Calculations with PBEsol in VASP are used to find the strain along [110] under uniaxial stress at which Ca2SiO4 (I4/mmm) has a maximum zone-centre phonon frequency without LO shift of 742.0 cm⁻¹, to within 2.0 cm⁻¹. The choice is limited to 0, +0.8, +1.6 and +2.4 %, because runs were possible only at these settings.

At +0.8 %, the first calculation gives 731.5 cm⁻¹.

Because the value is too low and one run gives no direction, a second calculation is done at 0 %. The result is 742.9 cm⁻¹.

The difference from the target is within the tolerance, and the search was complete after two runs.

An interpolation between the runs gives about +0.063 % as the setting for exactly 742.0 cm⁻¹.